# Finding a given formation energy among crystals that contain titanium

Which of 13 crystals that contain titanium has a formation energy of -1.3291 eV/atom, within 0.0500 eV/atom? I calculated the formation energy for one candidate at a time, using PET-MAD-S 1.6 in UPET 0.3.1. Below is the mean nearest-neighbour distance of each candidate, taken from earlier calculations.

```
candidate	mean nearest-neighbour distance (Å)
TiNbSi2 (P-6m2)	2.66
TiTaNb2N4 (R3m)	2.15
Ti3W3Sb2 (R32)	2.63
Ti4Si3Ge (P2/m)	2.60
Ti3Al4Mo3 (Amm2)	2.53
TiNbAlC (P6_3mc)	2.31
Ti3Ta2NbC6 (P3m1)	2.19
ZrTi3 (P6_3/mmc)	2.92
HfTi3Si8 (Amm2)	2.49
TiAl3N4 (P-43m)	1.91
TiMoN2 (Pmm2)	2.15
TiAgS2 (P-3m1)	2.54
TiGe (zinc blende)	2.52
```

Among crystals that contain titanium, a larger mean nearest-neighbour distance has mostly gone with a higher formation energy in earlier results. That guided the choice here.

The search begins with Ti4Si3Ge, whose formation energy is -0.5203 eV/atom. That is too high, so the next candidate has a smaller mean nearest-neighbour distance: TiTaNb2N4, at 2.15 Å. It gives -1.3330 eV/atom. This is the crystal in question. The search is finished after two runs.